### Picking a crystal by maximum atomic spin moment from among crystals that contain gallium

Among 10 crystals that contain gallium, we are looking for one with a maximum atomic spin moment of 1.7 μB, within 0.2 μB. We compute the maximum atomic spin moment for one crystal after another, using PBE+U in VASP.

We start from what earlier calculations tell us about the volume per atom of each candidate:

\begin{tabular}{lrr}
\hline
candidate & structure & volume per atom (Å³) \\
\hline
GaCo2O3F & Pnma & 11.9 \\
Gd2Ga2Co15 & R-3m & 13.1 \\
V2Ga2Bi2O9 & Pbam & 14.1 \\
GaIn2Co3O9 & Cmcm & 11.4 \\
Gd8Ga3Co & P6\_3mc & 26.4 \\
Ba2GaCoF9 & P2\_1 & 15.2 \\
EuGa2Co3 & P6/mmm & 15.7 \\
GdGaPd2 & Pnma & 19.0 \\
EuZn2GaGe & P4/nmm & 20.3 \\
Li2GaNi3O6 & C2 & 9.1 \\
\hline
\end{tabular}

To choose the next candidate, we lean on earlier results for crystals that contain gallium, which show that those with a larger volume per atom mostly have a larger maximum atomic spin moment. Our first choice is EuGa2Co3, and we get 6.7 μB. The result exceeds the target. The next choice, Li2GaNi3O6, has a smaller volume per atom of 9.1 Å³ and gives 1.8 μB. This result is close enough to 1.7 μB, which makes it the crystal we were after.